Reaching a chosen density in SnTe (rock salt) by adjusting the pressure

We determine the pressure at which the density of SnTe (rock salt) reaches 6.84 g/cm³ within 0.01 g/cm³, using LDA calculations in CP2K. Runs are available at 0, 0.5, 1, 1.5 and 2 GPa and at no intermediate values.

A first calculation at 0 GPa returns 6.71 g/cm³. The value so far is too low. Since pressure raises the density, the next run uses 1 GPa and gives 6.84 g/cm³. Since this matches the target of 6.84 g/cm³ within the tolerance, no further runs are needed.